**Candidates from crystals of space group P3m1 for a given volume per atom**

Using VASP 6.6.1 with r2SCAN, candidates among 8 crystals of space group P3m1 are calculated one by one until one has a volume per atom of 26.12 Å³, within 0.60 Å³.

Listed below is the mean atomic mass of every candidate, known in advance.

```
candidate   mean atomic mass (u)
TiMoCN                     42.46
CsRbZrF6                   47.07
Si7Ge3Sn2                  54.33
SrGaGeH                    57.75
Hg2Pb4SeS5                122.44
HfSi3C4                    38.85
Zn5SnTeSe5                 80.67
ZrAlWC                     78.51
```

Guide for the choice: in earlier results for crystals of space group P3m1, mean atomic mass and volume per atom mostly rise together.

1. Beginning with CsRbZrF6 gives 18.44 Å³.
2. The result lies below the target. The next candidate therefore has a higher mean atomic mass: ZrAlWC, at 78.51 u, which gives 14.94 Å³.
3. For ZrAlWC the value went the wrong way. The mean atomic mass alone does not decide the outcome. To bring the value up, Hg2Pb4SeS5 is chosen (mean atomic mass 122.44 u, higher). Result: 32.45 Å³.
4. The result is above target. Next comes Zn5SnTeSe5, whose mean atomic mass is lower at 80.67 u, and it gives 25.91 Å³.

Match found. The search ends with this crystal.